Goal: which of 12 films that contain silicon has an ionisation energy of 5.002 eV, within 0.200 eV? Ionisation energy calculated one candidate at a time, with PBE in GPAW. Below is the band gap for every candidate, taken from earlier calculations.

| candidate | crystal structure | film | band gap (eV) |
|---|---|---|---|
| Y2Si3N4O3(100) | P-42_1m | 7.6 Å | 1.43 |
| SiGe4Sn(11-20) | P3m1 | 4.1 Å, H-capped | 1.77 |
| SrCaAl4Si4(11-20) | – | 8 Å, Sr at the surface | 0.34 |
| SiSn(11-20) | P3m1 | 6.4 Å, H-capped | 1.26 |
| SiSn3(11-20) | R3m | 6.7 Å, H-capped | 1.00 |
| Si3S2O4(100) | – | 8 Å, S at the surface | 4.51 |
| Si4SeO7(110) | – | 12 Å, Se at the surface | 2.88 |
| SiCO4(010) | – | 8 Å, O at the surface | 5.60 |
| CdSiAs2(110) | I-42d | 6.3 Å | 0.47 |
| CaAl2SiPb(11-20) | P3m1 | 8.7 Å | 0.21 |
| SiO2(110) | I-4 | 6.3 Å | 3.47 |
| K2SiPbTe4(010) | C2/m | 6.3 Å | 0.16 |

For films that contain silicon, a larger band gap mostly goes with a higher ionisation energy. That is from earlier results. We use it to pick the next candidate.

Si4SeO7(110) first. Result: 6.215 eV. The value is too high. With a smaller band gap of 1.77 eV, SiGe4Sn(11-20) is next and gives 4.978 eV. That matches the target of 5.002 eV. This is the crystal we looked for.